**Sb2TeSeS (R3m): finding the biaxial strain in the (0001) plane that gives the wanted volume per atom**

We calculate the volume per atom of Sb2TeSeS (R3m) with PBE+D3(BJ) in CP2K 2026.2 at several values of the biaxial strain in the (0001) plane, and stop when it reaches 27.379 Å³ within 0.030 Å³. We restrict the search to -0.75, 0, +0.75 and +1.5 %, since the setup allows runs at these settings only.

At +0.75 %, the first calculation yields 27.216 Å³. The result so far is too low. Since stretching a crystal usually gives it more volume, the search moves to +1.5 %, which gives 27.397 Å³. The result matches 27.379 Å³ within the tolerance, and the search stops after two runs.